### Screening of films with (100) faces for a target band gap

It is to be found which of 12 films with (100) faces reaches a band gap of 4.03 eV to within 0.20 eV. For this, PBE calculations in VASP are run on one candidate at a time.

For each candidate, the mean nearest-neighbour distance has been determined in earlier calculations. These values are collected in the table below.

```
candidate,crystal structure,film,mean nearest-neighbour distance (Å)
LaCuTeO(100),P4/nmm,6.3 Å,2.4271
Al3AsP2(100),Pmn2_1,5.9 Å,2.3733
Zn4CdSe4S(100),Imm2,4.1 Å,2.3784
ZnSO4(100),I-4,10.0 Å,1.5594
CaCdF4(100),Pmmn,3.9 Å,2.2522
YPd2Sb2(100),P4/nmm,4.5 Å,2.7126
HfO2(100),P4_2/mnm,12.1 Å,2.0290
Ni2RuSi6(100),I4/mmm,5.8 Å,2.3281
WMoN2(100),Imm2,7.2 Å,2.1265
BaSrZrHfO6(100),I-4,11.7 Å,2.1459
SrAuSi3(100),I4mm,8.9 Å,2.6162
CuAgAs2S2(100),Pmn2_1,5.8 Å,2.2667
```

Earlier results for films with (100) faces show that those with a larger mean nearest-neighbour distance mostly have a smaller band gap. This trend is used to guide the choice of candidates.

1. A first calculation was made for Al3AsP2(100), giving 0.38 eV.
2. To bring the result up, a candidate with a smaller mean nearest-neighbour distance is needed. The next calculation is for ZnSO4(100), with a mean nearest-neighbour distance of 1.5594 Å, and gives 4.27 eV.
3. That is too high, so the next candidate should have a larger mean nearest-neighbour distance: HfO2(100), with a mean nearest-neighbour distance of 2.0290 Å. It gives 4.00 eV.

The result matches the target, 4.03 eV, and this crystal is accepted. The search is completed after three runs.